This part of the data set records a search for the biaxial strain in the (0001) plane that brings the mean nearest-neighbour distance of ZnTe (P6_3mc) to 2.6137 Å, to within 0.0006 Å, using calculations with bond-order in LAMMPS. Because runs are possible only at -1, 0, +1 and +2 %, any setting outside this list lies beyond what the data set can address.

At 0 %, the starting point, the calculation yields 2.6105 Å. The result up to here was too low. Given that stretching a crystal usually moves its atoms apart, the appropriate next setting was +1 %, and it gave 2.6122 Å. Drawing a straight line through the two most recent results puts the target at about +1.9 %. The closest setting that can be used is +2 %, which gives 2.6136 Å. As this lies within the tolerance of the target, the search ended at this point.